# Search among crystals of two elements for a specified value of the maximum zone-centre phonon frequency without LO shift

Which of 13 crystals of two elements has a maximum zone-centre phonon frequency without LO shift of 827.1 cm⁻¹, to within 20.0 cm⁻¹, is determined by calculating one candidate after another with SevenNet-l3i5 in SevenNet.

Earlier calculations provide the mean nearest-neighbour distance of every candidate, as summarised in the table below.

```
candidate             mean nearest-neighbour distance (Å)
RuS2 (Pa-3)                                         2.261
AcH2 (fluorite)                                     2.558
Ni5Pt (C2/m)                                        2.490
In2Pd (P4/mmm)                                      2.853
ZrO2 (P4_2/nmc)                                     2.095
MgO (wurtzite)                                      1.994
Ti2Ni (antifluorite)                                2.524
BeF2 (P3_121)                                       1.561
MgCu2 (cubic Laves)                                 2.627
Al2Mo (Cmmm)                                        2.643
TiAl (P-3m1)                                        2.797
Al2O3 (P-4m2)                                       1.951
Cr3Pt (P6_3/mmc)                                    2.491
```

The choice of the next candidate was guided by earlier results for crystals of two elements, according to which the maximum zone-centre phonon frequency without LO shift mostly falls as the mean nearest-neighbour distance rises. The search is started with ZrO2, which gives 637.1 cm⁻¹. This result is too low, so a crystal with a smaller mean nearest-neighbour distance is taken next: Al2O3, with a mean nearest-neighbour distance of 1.951 Å. It gives 831.6 cm⁻¹. As this value lies within the tolerance of the target, the search among the crystals was concluded with this candidate.